The question is at which biaxial strain in the (001) plane the strain normal to the plane of Mg2CdO3 (Immm) reaches 1.1 %, within 0.2 %. I answered it with PET-OMat-S+D3(BJ) calculations in UPET. Runs are limited to -3, -1.5, +1.5 and +3 %, and no other settings are available.

The first run, at -3 %, gives 2.1 %.
The current value is too high, and a crystal that is stretched in a plane usually gets thinner across it. That makes +1.5 % the sensible next step. It gave -0.9 %.
From the last two runs, a linear estimate gives about -1.5 %. The next run is at -1.5 %, the closest setting available, and it gives 1.0 %.
That sits within the tolerance of the target, so no further runs are needed. Total: three runs.